## Screening crystals of three elements by band gap

Question: which of 9 crystals of three elements has a band gap of 0.90 eV, within 0.05 eV? The band gap is calculated with LDA+SOC in GPAW, one candidate at a time. Structures had been relaxed with PBE before these calculations. Each candidate's mean atomic mass, known in advance, is given below.

```
candidate	structure	mean atomic mass (u)
Al2GaP3	Cm	36.1
ScInN2	P3m1	46.9
ScBN2	P3m1	20.9
AlAuTe2	R-3m	119.8
MgCdSe2	P3m1	73.7
Si2GeC3	P6_3mc	27.5
ScGaN2	P3m1	35.7
ScAlN2	P3m1	25.0
Zn2SeS	P3m1	60.4
```

For crystals of three elements, a higher mean atomic mass has mostly gone with a smaller band gap in earlier results, and the choice follows this.

The first candidate is ScBN2. Its band gap comes out as 1.94 eV.

Too high, so next a crystal with a higher mean atomic mass: ScInN2, at 46.9 u. It gives 1.32 eV.

A straight line through the last two results puts the target at a mean atomic mass of about 64.5 u. Of those left, Zn2SeS (60.4 u) is nearest and gives 1.03 eV.

By a straight line through the last two points, the target lies near a mean atomic mass of 66.5 u. MgCdSe2, with 73.7 u, comes closest and gives 0.91 eV.

This matches the target of 0.90 eV, so this crystal is the one sought. The search ends after four runs.